# Finding the strain along [100] under uniaxial stress that gives PdPtSn8 (C222) a prescribed volume per atom

The question to be answered is at which strain along [100] under uniaxial stress the volume per atom of PdPtSn8 (C222) reaches 24.962 Å³, within 0.020 Å³. It is answered by calculations with PBE in VASP. The settings at which a calculation may be performed are restricted to -1, 0, +1 and +2 %.

At 0 %, the calculation yields 24.744 Å³.

The next setting is fixed by the observation that stretching a crystal usually gives it more volume. As the present value is too low, the run is made at +2 %. It gives 24.951 Å³. This is within the tolerance, and the search is ended.